Which of 10 crystals that contain cadmium has an effective electron mass of 0.202 mₑ, within 0.010 mₑ? The effective electron mass is calculated with TPSS in VASP, one candidate at a time. Before these calculations, the structures had been relaxed with PBEsol.

For each candidate, the minimum direct gap is known from earlier calculations. The table shows these values.

| candidate | minimum direct gap (eV) |
|---|---|
| Cd5Te4Se (R3m) | 0.6 |
| V2Cd2O7 (Fd-3m) | 1.8 |
| Cd3SeS2 (Cm) | 1.1 |
| Zn3CdO4 (P-43m) | 0.3 |
| Sc2CdO4 (spinel) | 3.0 |
| ZnCdSe2 (P3m1) | 1.0 |
| CdZnS2 (P3m1) | 1.6 |
| Zn3CdO4 (Amm2) | 0.4 |
| MgZn2CdO4 (P3m1) | 0.5 |
| Mg3Cd2Te2Se3 (R3m) | 0.8 |

Earlier work on crystals that contain cadmium links minimum direct gap to effective electron mass. A larger minimum direct gap mostly comes with a larger effective electron mass. The choice of candidates follows this.

First comes Cd5Te4Se. The calculated effective electron mass is 0.081 mₑ. Too low. Next comes ZnCdSe2, whose minimum direct gap is larger at 1.0 eV. Its result is 0.094 mₑ. The result is below the target, so we pick a crystal with a larger minimum direct gap. This is CdZnS2, with 1.6 eV. It yields 0.165 mₑ. Drawing a straight line through the last two points gives a minimum direct gap near 1.9 eV. V2Cd2O7, at 1.8 eV, is the nearest remaining choice. It yields 0.703 mₑ. The range from 1.6 eV to 1.8 eV is where the wanted minimum direct gap should lie. That range follows from the results so far and the rule that guided the search. It contains no untried candidate. The closest result was 0.165 mₑ, for CdZnS2. The search ends here without a match.